### Finding the pressure at which Rb2SnBr6 (Fm-3m) reaches a target volume per atom

The volume per atom of Rb2SnBr6 (Fm-3m) should come to 33.51 Å³, within 0.30 Å³. Calculations in VASP with PBEsol show at which pressure this happens. Runs are possible only at 0, 1, 2, 3 and 4 GPa.

We start at 3 GPa and get 28.98 Å³. The current result is too low. It is known that pressure lowers the volume per atom. This points to 2 GPa, which gives 29.99 Å³. The last step helped but did not go far enough. We push on to 1 GPa, which gives 31.32 Å³. By a straight line through the two latest runs, the target falls at about -0.6 GPa. The closest setting, 0 GPa, yields 33.32 Å³. This lies within the tolerance, so the search ends after four runs.